## Finding the pressure that gives ZnSiN2 (P-6m2) a chosen volume per atom

Sought: the pressure at which ZnSiN2 (P-6m2) has a volume per atom of 10.913 Å³, within 0.050 Å³. Calculations with PBE+D4 in VASP 6.6.1. Only the settings 0, 3, 6 and 12 GPa are available for runs.

At 0 GPa: 11.485 Å³. Current value: too high. Because pressure lowers the volume per atom, the search moves to 3 GPa and obtains 11.179 Å³. By a straight line through the last two runs, the target lies at about 5.6 GPa. Run at 6 GPa, the nearest available: 10.924 Å³. That matches 10.913 Å³ within tolerance, and the search stops here, after three runs.